Screening crystals that contain tin for a target volume per atom

The goal is a volume per atom of 20.8 Å³, with a tolerance of 1.0 Å³. We go through 13 crystals that contain tin one at a time and calculate the volume per atom with PBE in VASP 6.6.1.

Below, each candidate appears with its known mean atomic mass.

| candidate | structure | mean atomic mass (u) |
|---|---|---|
| Si5SnC6 | Cm | 27.6 |
| SnPbCl4 | Pmn2_1 | 78.0 |
| SiSn5Pb4 | R3m | 145.0 |
| Sn2NCl | R-3m | 71.7 |
| Cs2Sn2Br3Cl3 | P-4m2 | 84.9 |
| Si2GeSn3S12 | P1 | 48.3 |
| Zr6GaSn | P-6m2 | 92.0 |
| TiCo2SnO6 | R3 | 38.0 |
| Si4Ge6SnPb | C2 | 72.8 |
| Sn5Sb | Cm | 119.2 |
| Cs2SnPbI6 | P4/mmm | 135.3 |
| SnC4 | R3m | 33.4 |
| GeSn5N8 | R-3m | 55.6 |

The search draws on earlier results for crystals that contain tin, which show that a higher mean atomic mass mostly comes with a larger volume per atom.

The search begins with Cs2Sn2Br3Cl3. Its volume per atom comes out at 38.3 Å³. This is too high, so the next candidate has a lower mean atomic mass: SnC4, at 33.4 u. It gives 9.5 Å³. From a straight line through the two latest points, the target lies at a mean atomic mass of about 53.6 u. Among the rest, GeSn5N8 with 55.6 u is closest. It returns 13.1 Å³. To bring the result up toward the target, we choose a higher mean atomic mass: SnPbCl4 with 78.0 u, giving 28.5 Å³. Joining the last two results by a straight line gives a mean atomic mass of roughly 66.8 u. We take Sn2NCl (71.7 u), the nearest candidate left, and obtain 21.0 Å³. That identifies the crystal in question, which ends the search after five runs.